Adjustment of the mean nearest-neighbour distance of As2P5I3 (Cm) by pressure

The question addressed here is what pressure gives As2P5I3 (Cm) a mean nearest-neighbour distance of 2.467 Å, within 0.002 Å. It is answered by a sequence of PBE+D3(BJ) calculations in VASP 6.6.1. Calculations are available only at the following settings: 0, 2, 4, 6 and 8 GPa.

A first calculation at 0 GPa returns 2.491 Å. So far the result is too high. It is known that pressure usually brings the atoms closer together. The search therefore moves to 2 GPa, which yields 2.478 Å. A linear estimate based on the last two results places the target near 3.7 GPa. The closest setting that can be used is 4 GPa, and it yields 2.475 Å. A straight line through the last two runs reaches the target at about 9.3 GPa. The nearest available setting is 8 GPa, which gives 2.456 Å. From the last two runs, a linear estimate puts the target at about 5.7 GPa. Of the settings available, 6 GPa lies closest, and there the result is 2.466 Å. The deviation from the target is within the tolerance, and the search stops here.